**Finding the share of Pt replaced by Pd that gives Pt2Ge (P-62m) a target volume per atom**

Runs with PBE in GPAW are used to find the share of Pt replaced by Pd at which the volume per atom of Pt2Ge (P-62m) equals 15.83 Å³ within 0.02 Å³. Calculations are available only at the following settings: 0, 33.3, 66.7, 83.3 and 100 %.

We start at 100 % and obtain 15.41 Å³. Starting at an extreme setting gave a value below the target. The remaining candidates therefore all lie on one side, and 83.3 % is tried next. The result is 15.52 Å³. The linear estimate from the last two runs is about 36 %. We take 33.3 %, the nearest setting available, and obtain 15.74 Å³. A straight line through the last two runs reaches the target at about 13 %. The nearest available setting is 0 %, which gives 15.82 Å³. With 15.82 Å³ at 0 %, the target of 15.83 Å³ is met. The search took four runs.

For reference, the runs are repeated below in the sequence in which they were performed.

```
share replaced (%)  volume per atom (Å³)
100                                15.41
83.3                               15.52
33.3                               15.74
0                                  15.82
```